Strain along [1-100] under uniaxial stress and the maximum atomic spin moment of ZnCoTe2 (R3m)

The aim of this series of runs is to find the strain along [1-100] under uniaxial stress at which the maximum atomic spin moment of ZnCoTe2 (R3m) reaches 1.301 μB, within 0.006 μB. Each run is a PBEsol calculation in VASP. Because runs are possible only at -3, -1.5, 0, +1.5 and +3 %, any setting outside this list lies beyond what the data set can address.

The first run, at 0 %, gives 1.262 μB.

This is too low, and a single run does not show which way to move, so a second run is made at -1.5 %, which gives 1.237 μB.

A linear estimate from the last two runs places the target near +2.3 %, so the next run is made at the nearest available setting, +3 %. It yields 1.319 μB.

A straight line through the last two runs reaches the target at about +2.0 %. The nearest available setting is +1.5 %, and the run there gives 1.289 μB.

Although the target of 1.301 μB lies between the results of +1.5 % and +3 %, which are neighbours among the available settings, neither result is within the tolerance, so no setting was found. Of the two, +1.5 % is closer, at 1.289 μB, and a straight line through both results reaches the target near +2.1 %.